**Finding the biaxial strain in the (0001) plane that gives WSe2 (P6_3/mmc) a set maximum zone-centre phonon frequency without LO shift**

The question is which biaxial strain in the (0001) plane brings the maximum zone-centre phonon frequency without LO shift of WSe2 (P6_3/mmc) to 299.6 cm⁻¹, within 0.5 cm⁻¹. Each run uses PET-OMat-S+D3(BJ) in UPET 0.3.1. Runs can be made at -2, -1, 0, +1 and +2 % and at no other settings.

Run one: −1 %, with 307.2 cm⁻¹. One run cannot tell which way lowers the value. A run at +1 % gives 302.6 cm⁻¹. A linear estimate from the last two runs puts the target near +2.3 %. The closest setting, +2 %, yields 299.3 cm⁻¹. The result lies within tolerance, and the search is complete after three runs.

The table below lists each run in the order it was made.

| strain (%) | max. phonon at Γ, no LO shift (cm⁻¹) |
|---|---|
| −1 | 307.2 |
| 1 | 302.6 |
| 2 | 299.3 |